**A search for a target maximum zone-centre phonon frequency without LO shift of ZnGeN2 (R3m) by adjusting the pressure**

For ZnGeN2 (R3m), the pressure is varied until the maximum zone-centre phonon frequency without LO shift reaches 771.1 cm⁻¹ within 2.0 cm⁻¹, with each run calculated by PET-OMat-S in UPET. At settings other than 0, 2.5, 5, 7.5 and 10 GPa, no runs could be done.

At 0 GPa, the first calculation gives 732.4 cm⁻¹. With the first run at the limit of the range and its value too low, only the settings on the far side were left to try. 5 GPa came next and gave 755.9 cm⁻¹.

The last two runs give a linear estimate of about 8.2 GPa. The nearest setting to this is 7.5 GPa, where the result is 767.0 cm⁻¹. This moved toward the target without reaching it, so we go further to 10 GPa, which gives 778.0 cm⁻¹. The neighbouring settings 7.5 GPa and 10 GPa gave results on either side of 771.1 cm⁻¹, but neither came within the tolerance. The closer of the two was 7.5 GPa, with 767.0 cm⁻¹. A straight line between the two results reaches 771.1 cm⁻¹ at about 8.4 GPa.